Which of 14 crystals that contain magnesium has a density of 4.053 g/cm³, within 0.100 g/cm³? We answer this by calculating candidates one by one with PBE+D4 in CP2K. Below we list the mean atomic mass of all candidates, which is already known.

| candidate | mean atomic mass (u) |
|---|---|
| Li2MgAg3 (P-3m1) | 60 |
| MgSiN2 (I-42d) | 20 |
| MgTe (rock salt) | 76 |
| Mg3Sb2 (P-3m1) | 63 |
| MgZn2Se3 (I-4m2) | 65 |
| Mg3ZnHg2S6 (P3m1) | 61 |
| Mg4Zn3CdTe8 (R3m) | 89 |
| MgZnTe2 (R3m) | 86 |
| MgSiN2 (R3m) | 20 |
| MgAuBi (P4/nmm) | 143 |
| Mg3ZnS4 (P-6m2) | 33 |
| LiMg2Au (Heusler) | 63 |
| MgCl2 (CdI2 type) | 32 |
| MgSe (rock salt) | 52 |

Earlier results for crystals that contain magnesium show that those with a higher mean atomic mass mostly have a higher density. This guides the choice of the next candidate. The first candidate is MgZnTe2, and its density comes out as 4.617 g/cm³. The value lies above the target, so the next candidate should have a lower mean atomic mass. We choose MgTe (76 u) and obtain 4.811 g/cm³. The result for MgTe moved away from the target, against the rule of thumb, so the mean atomic mass is evidently not all that matters. Being above the target, this points to a lower mean atomic mass, so we try Mg3Sb2 at 63 u. It yields 3.991 g/cm³. The result agrees with 4.053 g/cm³ within the tolerance, so this is the crystal that was sought.